To find a crystal with a volume per atom of 13.6 Å³, within 0.5 Å³, among 11 crystals that contain hafnium, the candidates are calculated successively with PBE in the unnamed plane-wave code. For each candidate, the mean atomic mass is already available and is listed below.

| candidate | structure | mean atomic mass (u) |
|---|---|---|
| HfB2 | P4_2/nmc | 66.7 |
| LaHfO | Immm | 111.1 |
| Hf2W | P6/mmm | 180.3 |
| ScHf2 | P6_3/mmc | 134.0 |
| HfAl2N3 | P6_3mc | 45.7 |
| HfF2 | I4/mmm | 72.2 |
| La4HfO | F-43m | 125.0 |
| Hf3Cu | Cu3Au type | 149.8 |
| HfPb2 | I4/mmm | 197.6 |
| HfC5 | Immm | 39.8 |
| ZrHf2C3 | C2/m | 80.7 |

For crystals that contain hafnium, earlier results suggest that a higher mean atomic mass usually accompanies a larger volume per atom, and the candidates are chosen with this in mind. The search begins with HfPb2, whose volume per atom is calculated to be 25.8 Å³. The result lies above the target. A candidate with a lower mean atomic mass is therefore selected, namely LaHfO, at 111.1 u, and its calculation yields 25.4 Å³. Being too high, this value points to a crystal with a lower mean atomic mass. HfC5, with 39.8 u, is calculated next and gives 13.7 Å³. This identifies the crystal sought, and the search concludes after three runs.